## Matching a wanted density for Al2Cu (I4/mcm) by adjusting the pressure

Question: at which pressure does the density of Al2Cu (I4/mcm) reach 4.596 g/cm³, within 0.020 g/cm³? We answer it with calculations using PBEsol in GPAW. The available settings are 0, 3, 6 and 9 GPa. There are no runs at any other setting.

Starting point: 0 GPa, which gives 4.470 g/cm³.

We know that pressure raises the density. With the current value too low, that points to 3 GPa, and the run there gives 4.589 g/cm³.

That meets the target of 4.596 g/cm³ within the tolerance, which ends the search.